The task is to pick from 11 films that contain tin the one whose ionisation energy is 7.5 eV, to within 0.1 eV. Each candidate in turn is calculated with PBEsol, using Quantum ESPRESSO. Earlier calculations give the band gap of each candidate:

```
candidate        crystal structure                     film  band gap (eV)
BaSrTiSnO6(100)                I-4                   11.3 Å           2.51
VSnO4(100)                    Cmmm                    6.5 Å           0.40
GeSnO4(010)                 P2_1/c                    4.9 Å           1.33
PtSnS4(110)                   Imma                    5.1 Å           0.33
HfSnS4(110)                   Imma                   10.2 Å           1.13
MgGe3SnO8(100)                   –  10 Å, Sn at the surface           3.38
Sn2TeS(11-20)                 R-3m                    8.5 Å           0.63
GeSnTeS(11-20)                 R3m                    8.2 Å           0.65
SiSn(100)                     Ama2          8.4 Å, H-capped           0.99
ZnSnO3(001)                   C2/m                   17.7 Å           1.34
CsRbSnF6(11-20)               P3m1                   12.4 Å           5.05
```

A guide for films that contain tin: when the band gap is larger, the ionisation energy is mostly higher. Earlier results show this.

First comes VSnO4(100), with a result of 6.5 eV. The value is too low. Next comes ZnSnO3(001), whose band gap is larger, at 1.34 eV. It gives 7.7 eV. A straight line through the last two results puts the target at a band gap of about 1.18 eV. The closest remaining candidate is HfSnS4(110), at 1.13 eV. It gives 6.2 eV. This lies below the target. We move to a larger band gap and pick GeSnO4(010) (1.33 eV). It gives 7.6 eV. So this crystal is the one. The search took four runs.